The aim is to find, among 13 crystals that contain tantalum, a crystal with a maximum zone-centre phonon frequency without LO shift of 214 cm⁻¹, allowing 20 cm⁻¹. Calculations with PET-OMat-S in UPET are done for one candidate after another.

The known mean atomic mass of each candidate is shown below.

```
candidate           mean atomic mass (u)
Ca2LaTaN4 (I-4m2)                  57.01
Ta2W2Si7Ge (Imm2)                  83.23
TaNbN2 (Pm)                        75.47
TaCrC2 (P4/mmm)                    64.24
Zr2TiTaSi4 (Pmm2)                  65.45
Ta4Nb3C7 (R3m)                     77.61
TaAlRhRu (P4mm)                   102.98
Ta4W3 (R-3m)                      182.19
HfTaNbN3 (P2_1/m)                  82.39
Li8TaO6 (R-3)                      22.16
Ta6GaSn (P-6m2)                   159.27
Ti2TaRu4W (P4/mmm)                108.10
TaNbAsN (Pc)                       90.70
```

For crystals that contain tantalum, earlier results indicate that the maximum zone-centre phonon frequency without LO shift is mostly lower where the mean atomic mass is higher. This relation helps in choosing which candidate to try.

The first candidate is TaAlRhRu, and its maximum zone-centre phonon frequency without LO shift comes out as 330 cm⁻¹. Since the value is too high, we move to a crystal with a higher mean atomic mass, namely Ti2TaRu4W at 108.10 u. Its result is 262 cm⁻¹. As the value is too high, the next candidate should have a higher mean atomic mass. For Ta6GaSn, with 159.27 u, the calculation gives 202 cm⁻¹. This crystal is therefore the one being looked for, and the search stops.